## Locating a target electron affinity among single layers

Calculations with PW91 in GPAW 26.7.0, one candidate at a time, are to find which of 9 single layers has an electron affinity of 6.380 eV within 0.060 eV. All structures used here had previously been relaxed with PBE+D3(BJ).

Earlier calculations supply the band gap of the candidates, which the table below collects.

| candidate | band gap (eV) |
|---|---|
| InAgCl4 | 1.971 |
| TiSeS | 0.488 |
| Hf2SnS6 | 0.983 |
| PtSe2 | 1.319 |
| Hf3TiSe7S | 0.333 |
| WMo2S6 | 1.800 |
| MoSe2 | 1.535 |
| ZrSnS4 | 0.171 |
| ZrHf3Se7S | 0.380 |

Among single layers, a larger band gap has mostly come with a smaller electron affinity in earlier results, which guides the selection. The search starts with PtSe2, which gives 4.379 eV. The result is too low, which points to a smaller band gap. The next candidate is therefore ZrSnS4, with a band gap of 0.171 eV, and it gives 6.360 eV. This crystal matches the target, and the search ends here.